## Screening crystals of space group P3m1 by effective electron mass

To find which of 12 crystals of space group P3m1 comes within 0.1 mₑ of an effective electron mass of 1.0 mₑ, I ran AM05 in SIESTA for one candidate at a time.

For each candidate, the band gap is known from previous calculations:

```
candidate    band gap (eV)
Rb2KTaNb2O9           2.10
Zn5Hg3S8              0.68
Cd4SiGeO8             0.98
La5ScO9               3.26
GaBN2                 3.40
MgCd3Te2Se2           0.61
Si3SnO8               2.90
MgPbS2                1.20
YAlN2                 1.95
InBN2                 0.79
YScGaN3               0.72
Zn2CdS3               1.63
```

Earlier results for crystals of space group P3m1 show that those with a larger band gap mostly have a larger effective electron mass. I used this to choose the candidates.

The first candidate is Zn5Hg3S8, with an effective electron mass of 0.1 mₑ. That is too low, so the next candidate has a larger band gap: Si3SnO8, at 2.90 eV. It gives 1.0 mₑ. That meets the target of 1.0 mₑ, and the search stops after two runs.